Locating the biaxial strain in the (001) plane at which Sn4TeSe2S5 (Cm) reaches a set volume per atom

Question: at which biaxial strain in the (001) plane does the volume per atom of Sn4TeSe2S5 (Cm) reach 25.71 Å³, within 0.04 Å³? We answer it with calculations using PBEsol in VASP. The available settings are 0, +0.75, +1.5 and +2.25 %. There are no runs at any other setting.

At 0 %, the result is 25.18 Å³.

Current value: too low. The physics says that stretching a crystal usually gives it more volume, so the next setting is +1.5 %, and it yields 25.74 Å³.

That is close enough to 25.71 Å³, within the tolerance, so the search ends after two runs.